At which pressure does WMoS4 (P-6m2) reach a band gap of 0.577 eV, within 0.020 eV? I worked this out with LDA calculations in PySCF. The crystal structures were relaxed with PBE+D3(BJ) before these calculations. Only 0, 1.5, 3 and 6 GPa are available as settings for these runs.

I started at 0 GPa, which gave 0.745 eV.

After the first result came back too high at an end of the range, the search could only go one way. 1.5 GPa was next in line and returned 0.647 eV.

A linear estimate from the last two runs gives about 2.6 GPa. Running at 3 GPa, the nearest setting available, gave 0.569 eV.

That was close enough, so the search ended after three runs.